## Biaxial strain in the (001) plane that gives ZnSe (zinc blende) the wanted density

This run series determines the biaxial strain in the (001) plane at which the density of ZnSe (zinc blende) reaches 5.15 g/cm³, within 0.01 g/cm³. Each run is a WC calculation in SIESTA 5.4.2. Calculations are restricted to the settings 0, +1.2, +2.4 and +3.6 %.

The search starts at +1.2 %. The result is 5.19 g/cm³.

The current value is too high. It is known that stretching a crystal usually lowers its density. The search therefore moves to +2.4 %, which gives 5.15 g/cm³.

This meets the tolerance. The workflow ends the search.